## Maximum zone-centre phonon frequency without LO shift of ZnSiN2 (P3m1) as a function of pressure

We look for the pressure at which ZnSiN2 (P3m1) has a maximum zone-centre phonon frequency without LO shift of 1007 cm⁻¹. A deviation of up to 1 cm⁻¹ is accepted. Each run is a PBEsol calculation with VASP. Only the settings 0, 1.5, 3 and 4.5 GPa are available for runs.

Starting point: 0 GPa. This gives 1000 cm⁻¹. Run one sat at the edge of the available settings. The value it gave was too low. So the search can only move one way from here. Next up is 3 GPa, which gives 1014 cm⁻¹. A straight line through the last two runs reaches the target at about 1.5 GPa. The nearest available setting is 1.5 GPa, which gives 1007 cm⁻¹. That is within the tolerance of the target. The search ends here.

All runs from this page are collected here. They appear in the order they were made.

```
pressure (GPa)	max. phonon at Γ, no LO shift (cm⁻¹)
0	1000
3	1014
1.5	1007
```